Among 11 crystals of four elements, we want one whose band gap comes to 1.17 eV, within 0.20 eV. Calculations run one candidate at a time with G0W0@r2SCAN in VASP. The crystal structures used here had been relaxed beforehand with HSE06. For every candidate, the mean atomic mass is known in advance. Here they are:

| candidate | structure | mean atomic mass (u) |
|---|---|---|
| CaAl4As4Se | R3m | 53 |
| Ca2HfTiO6 | P4/mmm | 40 |
| Al3Ga5P4N4 | P1 | 38 |
| Sr2HfTiO6 | P4/mmm | 50 |
| ZrAl2PbO6 | R32 | 45 |
| HfGeN2O | Cc | 59 |
| SrCaTi2O6 | I-42m | 32 |
| MgGa2SiAs4 | Ama2 | 61 |
| Zr2HfTiS8 | C222 | 55 |
| GaInAsP | Ima2 | 73 |
| Mg2SiGeO6 | C2/m | 25 |

For crystals of four elements, earlier calculations suggest that the mean atomic mass and the band gap tend to move in opposite directions: a higher mean atomic mass mostly means a smaller band gap. That guides which candidate to try. To start, we calculate CaAl4As4Se and get 2.21 eV. The result is too high, so the next mean atomic mass should be higher. HfGeN2O has 59 u. It gives 4.91 eV. This time the rule of thumb did not hold: HfGeN2O took us further from the target. So the mean atomic mass is not all that matters here. The search goes on. Being too high, this points towards a higher mean atomic mass. The candidate GaInAsP, with a mean atomic mass of 73 u, gives 1.09 eV. With that, the crystal we were after is found, after three runs.